Search over biaxial strain in the (111) plane for BaS (rock salt). Goal: mean nearest-neighbour distance 3.2038 Å ± 0.0020 Å. Each run uses PBE in VASP. Runs are available only at -1.5, -0.75, 0, +0.75 and +1.5 %.

The first run, at +1.5 %, gives 3.2313 Å.

The value is too high. Since stretching a crystal usually moves its atoms apart, the next setting is 0 %, which gives 3.2131 Å.

A straight line through the last two runs reaches the target at about -0.77 %. The nearest available setting, -0.75 %, gives 3.2042 Å.

The target is 3.2038 Å, and this result is within tolerance. The search ends after three runs.